Task: among 11 crystals of space group P6_3/mmc, find one with a density of 5.358 g/cm³ to within 0.090 g/cm³. Candidates are calculated one after another with r2SCAN+D3(BJ) in GPAW.

Known mean atomic mass values for the candidates:

| candidate | mean atomic mass (u) |
|---|---|
| InTe | 121 |
| TiS2 | 37 |
| InS | 73 |
| BiI | 168 |
| CuS | 48 |
| MoS2 | 53 |
| Ge | 73 |
| BiF5 | 51 |
| GeS2 | 46 |
| LiBeAs | 30 |
| GaTe | 99 |

The choice is guided by earlier results for crystals of space group P6_3/mmc, where a higher mean atomic mass mostly came with a higher density.

We started with TiS2. Its density comes out at 3.233 g/cm³. That falls short. Trying a higher mean atomic mass with InTe (121 u) gives 5.638 g/cm³. Going by a linear estimate, the target sits at a mean atomic mass of about 111 u. We ran GaTe (99 u), the closest left, and got 5.412 g/cm³. That matches 5.358 g/cm³ within the tolerance, so this is our crystal.